**Finding the biaxial strain in the (0001) plane that gives ScN (P6_3/mmc) the wanted in-plane stress**

The aim of this search is the biaxial strain in the (0001) plane that brings the in-plane stress of ScN (P6_3/mmc) to -5.51 GPa within 0.50 GPa. All runs use PBE in VASP. Runs are possible only at -1.5, -0.75, +0.75 and +1.5 %, so the answer has to come from these settings.

My first calculation was at +0.75 %. The result is 2.36 GPa. The value so far was too high. Since more stretching needs more tensile stress, I moved to -1.5 %, on the side this points to, and obtained -5.42 GPa. This meets the target within the tolerance, so I concluded the search after two runs.